I sought the strain along [1-100] under uniaxial stress at which the transverse strain of La2O3 (P-3m1) reaches 0.453 % within 0.070 %, using PBEsol calculations in the unnamed plane-wave code. Calculations can be carried out only at the following settings: -1.5, -0.75, +0.75 and +1.5 %.

The initial calculation at −1.5 % resulted in 0.676 %. The value obtained so far was too high. Since a crystal that is stretched in one direction usually shrinks across it, I chose −0.75 % as the next setting, which gave 0.330 %. Neither −1.5 % nor −0.75 % brought the result within the tolerance, although these adjacent settings bracket the target of 0.453 %. The best of the two is −0.75 %, at 0.330 %. By linear interpolation, the target would be met at approximately −1.02 %.